# Searching crystals of four elements for a given minimum direct gap

The question is which of 14 crystals of four elements has a minimum direct gap of 0.72 eV, within 0.10 eV. The minimum direct gap is calculated with PBEsol in GPAW with local orbitals, for one candidate at a time. The crystal structures had been relaxed with r2SCAN before these calculations.

The table lists each candidate with its mean atomic mass, which is already known.

```
candidate,mean atomic mass (u)
Zn2Pb2Se3S (Pm),101.8
ZnCu2GeS4 (I-42m),49.2
Zr2SiSnO8 (Imm2),38.1
Si2GeSnO8 (C2),31.3
SnPb2Te2Se (P-3m1),144.5
Zr2HfTiO8 (Cm),44.7
TiCu2HgS4 (I-42m),63.0
YScTa2O8 (P2),52.0
GeSn2Te2Se (P3m1),107.4
K2GeSnCl6 (Pm),48.2
Ca2TaBiO6 (Fm-3m),56.6
Zn2BeTeSe2 (P3m1),70.9
AlAgSnTe4 (I-4),109.1
SiGe2SnO8 (Imm2),35.0
```

For crystals of four elements, a higher mean atomic mass mostly goes with a smaller minimum direct gap. The search uses this as a guide.

Zr2HfTiO8 is the first candidate. Its minimum direct gap is 2.90 eV. Since this is too high, Zn2Pb2Se3S is chosen next. Its mean atomic mass, 101.8 u, is higher. It gives 0.99 eV. A linear estimate from the last two results places the target near a mean atomic mass of 109.9 u. The closest remaining candidate is AlAgSnTe4 (109.1 u). It gives 0.78 eV. This crystal fits. Three runs were made in all.